Solution: tuning the volume per atom of ScInGeSe4 (I-4m2) through the strain along [001] under uniaxial stress

Problem: at which strain along [001] under uniaxial stress does the volume per atom of ScInGeSe4 (I-4m2) reach 24.23 Å³, within 0.02 Å³? I answer this with MACE-MPA-0 calculations in MACE 0.3.16. Runs are only possible at -3, -2, -1 and 0 %.

At -1 % I obtain 24.56 Å³. The result is too high. I know that stretching a crystal usually gives it more volume, so the next setting is -3 %. It gives 24.24 Å³. I am now within the tolerance of the target and stop after two runs.